To find out which biaxial strain in the (0001) plane gives LiNbO3 (R-3c) a band gap of 2.351 eV, within 0.009 eV, we carry out a series of WC calculations in SIESTA 5.4.2. Calculations are available only at the following settings: -3, -1.5, 0, +1.5 and +3 %.

At 0 %, the first run gives 2.408 eV. Since the result is too high and one point says nothing about the trend, we add a run at -1.5 %. It gives 2.448 eV. A straight line through the last two runs reaches the target at about +2.1 %. The nearest available setting is +1.5 %, which gives 2.357 eV. This is within the tolerance, so the search ends here after three runs.